Which of 14 crystals that contain copper has a minimum direct gap of 2.240 eV, within 0.080 eV? The minimum direct gap is calculated for one candidate at a time, with AM05 in VASP. Earlier calculations report the mean nearest-neighbour distance for all candidates. The values are collected in the following table.

| candidate | structure | mean nearest-neighbour distance (Å) |
|---|---|---|
| Ga2CuPS2 | I-4m2 | 2.302 |
| Na2LiCuSe2 | P-6m2 | 2.643 |
| NaCuCl2 | P4/mmm | 2.639 |
| AlCuO2 | R-3m | 1.870 |
| NaNb2CuO6 | R3 | 1.955 |
| Zn2InCuS4 | I-42m | 2.321 |
| ScAlCu2O4 | P-3m1 | 1.879 |
| GaCuS2 | I-42d | 2.281 |
| Ga3CuP2Te2 | P-4m2 | 2.438 |
| ScGaCu2O4 | P-3m1 | 1.885 |
| Na2LiCuS2 | P-6m2 | 2.523 |
| InCuGeSe4 | I-4 | 2.425 |
| Zn2GaCuTe4 | I-42m | 2.588 |
| Cs2CuAuO2 | C2/m | 2.254 |

Among crystals that contain copper, a larger mean nearest-neighbour distance mostly goes with a smaller minimum direct gap. This follows from earlier results and guides the search.

For Zn2GaCuTe4, the first candidate, the calculated minimum direct gap is 0.715 eV.

The result is below the target. The next choice is ScGaCu2O4, with a smaller mean nearest-neighbour distance of 1.885 Å. It gives 1.560 eV.

Too low. A crystal with a smaller mean nearest-neighbour distance is next. AlCuO2 has 1.870 Å and gives 2.597 eV.

This is too high, so the next candidate has a larger mean nearest-neighbour distance: ScAlCu2O4, with 1.879 Å. It gives 2.225 eV.

This crystal is the one we looked for. The search ends here.